## Biaxial strain in the (0001) plane needed for a target net spin moment per atom of TaNb3Co8 (R3m)

This search varies the biaxial strain in the (0001) plane for TaNb3Co8 (R3m). The target net spin moment per atom is 0.168 μB, within 0.006 μB. Each run is a calculation with PBE in GPAW. Calculations can be done at -1, 0, +1 and +2 % and at no other setting.

At 0 %, the first run gives 0.149 μB. Below the target. One point gives no direction. Second run at −1 %: 0.124 μB. Drawing a straight line through the last two results points to about +0.8 %. The next run is at +1 %, the nearest possible. It gives 0.180 μB. No setting meets the tolerance. The neighbouring settings 0 % and +1 % give results on either side of 0.168 μB. Neither is close enough. The closest is +1 %, with 0.180 μB. A straight line between the two results reaches 0.168 μB at about +0.6 %.

The table gives every run in sequence.

```
strain (%)  net moment per atom (μB)
0                              0.149
−1                             0.124
1                              0.180
```